Target effective hole mass: 0.45 mₑ, within 0.09 mₑ. Candidates: 14 crystals that contain scandium. Calculated one by one, PBEsol, VASP. The table lists the minimum direct gap for each candidate. These values come from earlier calculations.

```
candidate            minimum direct gap (eV)
Sc4Al3GaN8 (Pm)                         0.58
ScIn3N4 (Pm)                            0.71
Sc4AlGaIn2N8 (Cm)                       0.99
LaSc2S4Br (P4/mmm)                      0.68
La2ScInO6 (R3)                          4.27
Sc2AlInSe6 (R3)                         0.83
Sc2BN3 (P6_3mc)                         2.70
ScZr2AuO6 (Pmm2)                        1.75
Sc3AlCd2O8 (R-3m)                       2.50
Y3ScAl2N6 (Pmmm)                        0.40
ScTaPb2O6 (Fm-3m)                       2.50
Sc4Al2GaInN8 (Cmmm)                     0.78
Sc3PO7 (R3m)                            4.92
Sc3AgAs2Se2 (P-4m2)                     1.35
```

Among crystals that contain scandium, earlier results link a larger minimum direct gap to a larger effective hole mass in most cases. The choice follows this. First candidate: Sc2BN3. Effective hole mass: 2.48 mₑ. Too high. Next comes Y3ScAl2N6, whose minimum direct gap is smaller at 0.40 eV. Its result is 0.30 mₑ. From the last two results, a straight line points to a minimum direct gap of about 0.56 eV. Ran Sc4Al3GaN8 (0.58 eV): 0.33 mₑ. Under target, so larger minimum direct gap next. Candidate Sc4Al2GaInN8, minimum direct gap 0.78 eV. Result: 0.28 mₑ. Result for Sc4Al2GaInN8 went the wrong way. Minimum direct gap alone does not decide it. Continuing. Under target, so larger minimum direct gap next. Candidate Sc4AlGaIn2N8, minimum direct gap 0.99 eV. Result: 0.48 mₑ. So this crystal meets the target of 0.45 mₑ. Search finished after five runs.